This search targets a density of 7.811 g/cm³, within 0.009 g/cm³, for Cu2PbO2 (C2/c). The variable is the biaxial strain in the (001) plane, and PBE calculations in GPAW supply each value. Runs are available at -2.25, -1.5, -0.75 and 0 % and at no other settings.

Starting at 0 %, we find 7.745 g/cm³. The search now has a value that is too low. Because stretching a crystal usually lowers its density, it turns to -0.75 %, and this run produces 7.806 g/cm³. This is within the tolerance of the target value, so the search ends.